Among 13 crystals of space group Amm2 that contain boron, we looked for a crystal whose formation energy came to −0.35 eV/atom, to within 0.02 eV/atom, running PBE in GPAW for one candidate at a time.

The table below gave the volume per atom for every candidate, taken from earlier calculations.

| candidate | volume per atom (Å³) |
|---|---|
| Al3SiB5 | 10.16 |
| NbMnB2 | 10.04 |
| AlB3N4 | 7.15 |
| RbB2C6 | 14.71 |
| AlGa2BN4 | 10.16 |
| KB2C6 | 13.86 |
| BaB2C6 | 13.54 |
| AlGaB2N4 | 8.50 |
| CsB2C6 | 15.64 |
| CsBC7 | 14.90 |
| Mg3B5C | 9.21 |
| FePdB2 | 9.35 |
| FeCoB2 | 7.92 |

Earlier work on crystals of space group Amm2 that contain boron had shown that a larger volume per atom mostly meant a higher formation energy, so we chose accordingly.

The first candidate was BaB2C6, and its formation energy came out as −0.24 eV/atom.

With the result above the target, we chose Al3SiB5, which had a smaller volume per atom at 10.16 Å³, and got 0.17 eV/atom.

The result for Al3SiB5 moved away from the target, against the rule of thumb, so volume per atom was not all that mattered. We went on with the search. To bring the value down, the next pick had a smaller volume per atom. It was FeCoB2, whose volume per atom was 7.92 Å³, and the result was −0.35 eV/atom.

This was the crystal we wanted, so we stopped there.